This entry searches 14 crystals that contain antimony for a band gap of 0.5 eV within 0.1 eV, calculating one candidate at a time by r2SCAN+D4 in the unnamed code. The following table collects the formation energies of the candidates, taken from earlier calculations.

```
candidate,structure,formation energy (eV/atom)
Al2GaSbAs2,P3m1,-0.39
AgBiSbI,R3m,-0.20
Al2InSb2As,Cm,-0.31
BiSbAsPO8,Pm,-1.75
In5Sb2P3,R3m,-0.25
GaAlSb2,Pmn2_1,-0.22
Al4SbAs2P,R3m,-0.50
GaSb,zinc blende,-0.21
In5SbAsP3,R3m,-0.30
AlGa4InSb6,R3,-0.20
AlSb2AsP2,P3m1,-0.04
Ga5SbAsP3,R3m,-0.39
Bi5Sb3,R3m,0.00
Ga2In5Sb7,R3m,-0.20
```

I choose candidates with the help of earlier results for crystals that contain antimony: in these, the formation energy and the band gap mostly move in opposite directions, so a higher formation energy points to a smaller band gap. A first calculation, for Al4SbAs2P, gives a band gap of 0.7 eV. The value exceeds the target. Next comes Al2GaSbAs2, with a higher formation energy of −0.39 eV/atom, and it gives 0.4 eV. This crystal meets the target of 0.5 eV, so the search ends here.